# Formation energy of crystals of three elements: search for a target value

Which of 10 crystals of three elements has a formation energy of -0.34 eV/atom, within 0.04 eV/atom? The formation energy is calculated with LDA in the unnamed code, one candidate at a time. For each candidate, the mean nearest-neighbour distance is known from earlier calculations:

| candidate | structure | mean nearest-neighbour distance (Å) |
|---|---|---|
| PtGeAs | half-Heusler | 2.5976 |
| LiAlTe2 | Amm2 | 2.6884 |
| Si9Ge3N16 | P1 | 1.7305 |
| Sc3GaO6 | R3 | 1.9871 |
| Co7W3Mo3 | R3m | 2.4277 |
| Mn2CoRu | Pmmm | 2.4299 |
| MnZn3S4 | Pm-3m | 2.4780 |
| B4PN3 | Cm | 1.6141 |
| InMo3Te3 | P6_3/m | 2.8045 |
| HfWS4 | Pmma | 2.4199 |

Earlier results for crystals of three elements show that those with a larger mean nearest-neighbour distance mostly have a higher formation energy. This trend guided the choice of candidates. A first calculation for HfWS4 yields -1.16 eV/atom. Since the value is below the target, InMo3Te3 is chosen for its larger mean nearest-neighbour distance of 2.8045 Å. Its result is -0.22 eV/atom. A straight line through the last two points suggests a mean nearest-neighbour distance of about 2.7554 Å, so LiAlTe2, with 2.6884 Å, is next. It gives -0.50 eV/atom. Over three runs, no crystal with the wanted mean nearest-neighbour distance was found. The rule guiding the search, together with the results, puts this value between 2.6884 Å and 2.8045 Å. None of the untried candidates lies in that interval. InMo3Te3 came closest, at -0.22 eV/atom.